### Search for a target density among crystals of space group P4/mmm

A crystal with a density of 6.065 g/cm³ within 0.300 g/cm³ is sought among 9 crystals of space group P4/mmm. The calculations, performed one candidate at a time, employ LDA in Quantum ESPRESSO 7.5. The mean atomic mass of each candidate, already known, is listed below.

```
candidate  mean atomic mass (u)
Al2Mo                     49.97
SrZrAl2O6                 32.88
Sc2CuAg                   65.33
ScAlSb2                   78.86
Ti2PtW                   118.66
RbCu4S3                   54.48
TaCuIr2                  157.23
LaSn2Pb                  145.88
BaSrTa2O6                 68.28
```

Within crystals of space group P4/mmm, a higher mean atomic mass has mostly been found together with a higher density in previous results, and this observation informs which candidate is examined next.

1. We begin with LaSn2Pb, for which the density comes out as 9.102 g/cm³.
2. This result is too high, so a crystal with a lower mean atomic mass is chosen next: Ti2PtW, with a mean atomic mass of 118.66 u. It gives 13.294 g/cm³.
3. Contrary to the rule of thumb, Ti2PtW moved the result away from the target. Evidently the mean atomic mass does not account for everything, and the search goes on. With the result too high, Al2Mo is selected for its lower mean atomic mass (49.97 u). Its calculated value is 4.532 g/cm³.
4. The linear estimate based on the preceding two results gives a mean atomic mass of roughly 61.99 u. We therefore calculate Sc2CuAg (65.33 u), the closest remaining candidate, and obtain 6.260 g/cm³.

Accordingly, this is the crystal in question, and the search ends here.